An effective electron mass of 0.51 mₑ, within 0.03 mₑ, is sought among 10 crystals of four elements. Candidates are calculated one after another with PBEsol in GPAW 26.7.0. For each candidate, the band gap was calculated earlier. These values appear below.

| candidate | structure | band gap (eV) |
|---|---|---|
| LiIn2AuSe4 | I-4 | 0.3 |
| ZrSnPb2O6 | R3m | 2.9 |
| CsRbPt3S4 | Cmcm | 1.4 |
| Sc2GeSnO7 | Cm | 3.5 |
| ScAl2BiO6 | R3 | 2.9 |
| Zn4TeSeS2 | P-42m | 1.1 |
| La8Se3N4O3 | Pm | 0.9 |
| Zn3In2Si3N8 | Pm | 0.7 |
| Cd5HgSeS5 | P3m1 | 0.4 |
| AlGa2SbAs2 | Cm | 0.6 |

Earlier results for crystals of four elements show that those with a larger band gap mostly have a larger effective electron mass. This trend guided the choice of candidates.

The search begins with ZrSnPb2O6, which gives 0.34 mₑ. The value is too low. The search moves to a larger band gap. Sc2GeSnO7, with 3.5 eV, gives 0.50 mₑ. This crystal is therefore the one sought.